The aim was to find which of 10 crystals of space group P4/nmm that contain fluorine had a maximum zone-centre phonon frequency without LO shift of 297.2 cm⁻¹, within 4.0 cm⁻¹. The maximum zone-centre phonon frequency without LO shift was calculated for one candidate at a time with PBE in VASP. Values of mean nearest-neighbour distance for all candidates were available from earlier calculations and are tabulated below.

```
candidate  mean nearest-neighbour distance (Å)
BaIF                                    3.0093
BaClF                                   2.8604
SrBrF                                   2.7775
SrClF                                   2.7222
BaZnNF                                  2.3904
SrAgOF                                  2.4963
PbClF                                   2.7513
CaClF                                   2.5780
BaBrF                                   2.9392
PbIF                                    2.8571
```

The choice of candidates followed a trend seen in earlier results for crystals of space group P4/nmm that contain fluorine: where the mean nearest-neighbour distance was larger, the maximum zone-centre phonon frequency without LO shift was mostly lower.

Candidate 1, PbIF, gave a maximum zone-centre phonon frequency without LO shift of 268.0 cm⁻¹. Since the value fell short of the target, PbClF was chosen for its smaller mean nearest-neighbour distance of 2.7513 Å. Its result was 277.5 cm⁻¹. Linear estimate of the mean nearest-neighbour distance at the target: about 2.5319 Å. Nearest remaining candidate: SrAgOF (2.4963 Å). Result: 357.9 cm⁻¹. A straight line through the two latest results set the target near a mean nearest-neighbour distance of 2.6888 Å, so SrClF, at 2.7222 Å, was calculated next. It gave 296.1 cm⁻¹. The match was found here, after four runs.